The question addressed was which of 14 crystals that contain tin would have a density of states near the Fermi level of 0.52 states/eV per atom with a tolerance of 0.01 states/eV per atom. Calculations with PBEsol in CP2K were performed on one candidate at a time. The calculations used structures that had previously been relaxed with rev-vdW-DF2.

The following table gives the mean atomic mass of each candidate, which was known before the search began.

| candidate | structure | mean atomic mass (u) |
|---|---|---|
| ReSnSe2S2 | P3m1 | 87.83 |
| CuSn3O4 | P4mm | 60.46 |
| Ge2Sn2Se3S3 | C2/m | 71.58 |
| CuGeSn2O4 | Cm | 54.70 |
| WSnTe2S2 | P3m1 | 103.64 |
| GaSnBiTe4 | R3m | 129.69 |
| ReSnTe4 | P-6m2 | 135.89 |
| Sn2Te2SeS | P3m1 | 100.61 |
| Si3GeSnC3 | P3m1 | 38.95 |
| ReSnS4 | P-6m2 | 72.19 |
| GeSnPbC | P3m1 | 102.64 |
| HfSi3SnC3 | P3m1 | 52.19 |
| MoSnTe2S2 | P3m1 | 89.00 |
| ReSnSe4 | P-6m2 | 103.47 |

For crystals that contain tin, previous results indicated that the mean atomic mass and the density of states near the Fermi level mostly rose together, those with a higher mean atomic mass having a higher density of states near the Fermi level. This informed the selection.

The first candidate was WSnTe2S2, whose density of states near the Fermi level came out as 0.55 states/eV per atom.

Being too high, the result led to the choice of Sn2Te2SeS, a crystal with a lower mean atomic mass of 100.61 u, which yielded 0.54 states/eV per atom.

As the value exceeded the target, the next candidate was MoSnTe2S2, whose mean atomic mass was lower at 89.00 u. The result was 0.57 states/eV per atom.

The value for MoSnTe2S2 departed from the target rather than approaching it, indicating that factors other than the mean atomic mass were involved. As the value exceeded the target, the next candidate was ReSnS4, whose mean atomic mass was lower at 72.19 u. The result was 0.39 states/eV per atom.

A straight line through the last two results put the target at a mean atomic mass of about 84.33 u. Of the candidates left, ReSnSe2S2 came nearest, at 87.83 u, and it gave 0.51 states/eV per atom.

This result identified the crystal that had been sought, after five runs.